The question: which of 12 films with (11-20) faces has an electron affinity of 4.67 eV, within 0.08 eV? We calculate the electron affinity with vdW-DF-cx in SIESTA, one candidate at a time. Before these calculations, the crystal structures were relaxed with a different method, PBEsol. Here is the band gap for each candidate, taken from earlier calculations.

```
candidate           crystal structure                     film  band gap (eV)
InN(11-20)                   wurtzite                    7.1 Å          0.626
AlInO3(11-20)                     R3c                   10.3 Å          1.848
In5SbP4(11-20)                    R3m                    6.4 Å          0.493
Al3As2P(11-20)                   P3m1                    9.9 Å          0.813
Y2SO2(11-20)                    P-3m1                    3.8 Å          2.747
Mg3P2(11-20)                    P-3m1                    6.2 Å          0.746
AlGa4P5(11-20)                    R3m                    3.8 Å          1.891
Ga2BiAs(11-20)                    R3m                    4.2 Å          1.160
MgZn2CdS4(11-20)                  R3m                    5.9 Å          2.716
Al2Ga3SbAs4(11-20)                R3m                    4.1 Å          1.667
HfSiC2(11-20)                       –  10 Å, Hf at the surface          0.784
Ga2PN(11-20)                      R3m                    5.3 Å          0.697
```

For films with (11-20) faces, earlier results suggest a simple rule: a larger band gap mostly means a smaller electron affinity. We follow it here. We begin with Al2Ga3SbAs4(11-20), which gives 3.53 eV. The value is too low. Going to a smaller band gap, the next candidate is InN(11-20) at 0.626 eV, giving 4.71 eV. So this is the crystal we wanted, and the search ends here.